### Finding a target density among crystals that contain vanadium

Which of these 12 crystals that contain vanadium has a density of 7.7 g/cm³, to within 0.1 g/cm³? We find out by calculating candidates one after another with SCAN in VASP 6.6.1. Here is the known mean atomic mass for every candidate.

\begin{tabular}{lrr}
\hline
candidate & structure & mean atomic mass (u) \\
\hline
VWO5 & I4mm & 45 \\
ZrVN2 & P4/mmm & 43 \\
TiVP2 & Imm2 & 40 \\
TiVC & P4/nmm & 37 \\
V2Co & antifluorite & 54 \\
VC & rock salt & 31 \\
VW2MoSi8 & Cmmm & 62 \\
HfVSi2 & Pmmm & 71 \\
V2N & rutile & 39 \\
HfVWC2 & R3m & 87 \\
Pr2V2O7 & Fd-3m & 45 \\
V2NiPtSi2 & R3m & 69 \\
\hline
\end{tabular}

Within crystals that contain vanadium, the density is mostly higher when the mean atomic mass is higher, based on earlier results. We lean on that here.

The first candidate is HfVSi2, and its density comes out at 7.9 g/cm³. Too high. Next is V2NiPtSi2, whose mean atomic mass is lower at 69 u, and it gives 7.8 g/cm³. That matches the target of 7.7 g/cm³, and the search ends with this crystal.